### Mg3Sb2 (P-3m1): setting the lattice parameter a through the choice of share of Sb replaced by Bi

I searched for the share of Sb replaced by Bi that gives Mg3Sb2 (P-3m1) a lattice parameter a of 8.027 Å, accepting a deviation of 0.010 Å. All runs used PBE with GPAW 26.7.0. It should be said that the calculations are restricted to 0, 25, 50, 75 and 100 %.

At 75 %, the calculation gives 8.077 Å.
The value is above the target. Since one point does not indicate the direction, I tried 50 % next, which gave 8.030 Å.
This agrees with 8.027 Å within the tolerance, so no further runs are needed.